# Determining the biaxial strain in the (010) plane needed for a given minimum direct gap of Zn2Pb4Te5Se (Pm)

Here the aim is to adjust the biaxial strain in the (010) plane until the minimum direct gap of Zn2Pb4Te5Se (Pm) comes within 0.005 eV of 0.872 eV. Each run is a calculation with PBE in VASP 6.6.1. The available settings are limited to -2.4, -1.6, -0.8 and 0 %, and the answer must be sought among these.

We begin at 0 % and obtain 0.946 eV.
Since the first run sat at the edge of the available settings and its value was too high, the remaining settings all lie on one side. Of these, −1.6 % is tried next and gives 0.872 eV.
The result meets the target of 0.872 eV within the tolerance, and no further runs are needed.